Question: which pressure gives ZrHfN2 (P4/mmm) a lattice parameter c of 4.4949 Å, to within 0.0020 Å? Runs with VASP at the rSCAN level settle it. Runs are available only at 0, 3, 6 and 9 GPa.

A first calculation at 0 GPa yields 4.5414 Å. The value so far is too high. Since pressure usually shortens the lattice parameters, the next setting is 3 GPa, which gives 4.5256 Å.

A straight line through the last two runs reaches the target near 8.8 GPa. The nearest available setting, 9 GPa, gives 4.4959 Å. That matches 4.4949 Å within tolerance, so the search stops here, after three runs.